We want to find the biaxial strain in the (11-20) plane at which In3Ni2 (P-3m1) has a density of 8.95 g/cm³, give or take 0.01 g/cm³. To find it, we run PBEsol calculations in the unnamed code. The available settings are limited to -1, 0, +1 and +2 %.

Starting at 0 %, the result is 8.85 g/cm³.

Our current value is too low, and stretching a crystal usually lowers its density. The search therefore moves to -1 %, which gives 8.95 g/cm³.

That is within the tolerance, so the search ends here.